At which pressure does the mean nearest-neighbour distance of WC (WC type) reach 2.2008 Å, within 0.0010 Å? PET-MAD-S 1.6 calculations in UPET 0.3.1 answer this. No setting other than 0, 4, 8 and 12 GPa can be run.

Run one, at 0 GPa: 2.2086 Å. So far the result is too high. Because pressure usually brings the atoms closer together, the search moves to 4 GPa. The result there is 2.2002 Å. This is within the tolerance, so the search ends.